At what biaxial strain in the (001) plane does the density of BaWO4 (I4_1/a) come to 6.117 g/cm³, within 0.007 g/cm³? I answered this with PET-OMat-S calculations in UPET. The calculations were limited to the settings -2.25, -1.5, -0.75 and 0 %. Any answer therefore refers to one of these values rather than to a point in between.

Starting at -0.75 % gives a value of 6.075 g/cm³.

It is known that stretching a crystal usually lowers its density. As the result up to this point was too low, this pointed towards -1.5 %, which gave 6.119 g/cm³. As this falls within the tolerance, no further runs were needed.